### Finding the right share of S replaced by Se for the maximum zone-centre vibration frequency of PtSn3S8 (R-3m)

In this part we want to find the share of S replaced by Se at which the maximum zone-centre vibration frequency of PtSn3S8 (R-3m) reaches 310 cm⁻¹, within 5 cm⁻¹. To answer this we ran calculations with PET-OMat-S in UPET. Only the settings 25, 50, 87.5 and 100 % were possible for the runs.

We started at 25 % and got 325 cm⁻¹.
The value from the first run, at the extreme setting, was too high. With only one direction left to go, we moved on to 87.5 %. This run gave 278 cm⁻¹.
A straight line through the last two runs reaches the target at about 45 %. The nearest setting we can use is 50 %, and it gives 313 cm⁻¹.
That is within the tolerance, so the search stops here.